Finding the biaxial strain in the (0001) plane at which WMo3N4 (P-6m2) reaches a set in-plane stress

Aim of these runs: find the biaxial strain in the (0001) plane at which the in-plane stress of WMo3N4 (P-6m2) comes to -33.7 GPa within 3.0 GPa. Method: MACE-MPA-0, program: MACE 0.3.16. The settings available to me are -3, -1.5, +1.5 and +3 %, and no others.

The first setting I try is +3 %. Result: 20.2 GPa.
The last result is too high, and more stretching needs more tensile stress. I therefore chose -1.5 % as the next setting. Result: -14.5 GPa.
Drawing a straight line through the last two results, I expect the target near -4.0 %. I run the closest setting, -3 %, and get -31.6 GPa.
This is close enough to -33.7 GPa, and the search ends.